For C (P6_3/mmc), the goal is a mean nearest-neighbour distance of 1.521 Å within 0.003 Å, and the biaxial strain in the (0001) plane that gives it is sought through rSCAN calculations in GPAW. The available settings were limited to -2, -1, 0, +1 and +2 %.

With the setting at 0 %, the first result is 1.533 Å. So far the result is too high, and because stretching a crystal usually moves its atoms apart, the search moves to -2 %. There the calculation gives 1.507 Å.

The last two runs, joined by a straight line, point to about -0.9 %. The run is made at -1 %, the nearest available setting, with a result of 1.520 Å. Here the target of 1.521 Å is met within the tolerance, after three runs in total.